The density of InPd (CsCl type) is to be brought to 12.43 g/cm³, within 0.09 g/cm³, by choosing the pressure. Calculations use PBEsol in the unnamed plane-wave code. Only the settings -2, -1, 0, 0.9, 2.1, 4.5, 9, 15, 22.5 and 30 GPa are available for calculation.

Run 1 is at 0 GPa and gives 10.73 g/cm³. The last result was too low. The relevant physical fact is that pressure raises the density. Accordingly, 0.9 GPa was chosen next. This run gave 10.80 g/cm³. A linear estimate from the last two runs places the target near 21.86 GPa. The run at 22.5 GPa, the nearest available setting, gives 12.08 g/cm³. A linear estimate gives about 28.41 GPa. The nearest setting that can be used is 30 GPa. It gives 12.43 g/cm³. The deviation from 12.43 g/cm³ is within the tolerance. In total, the search took four runs.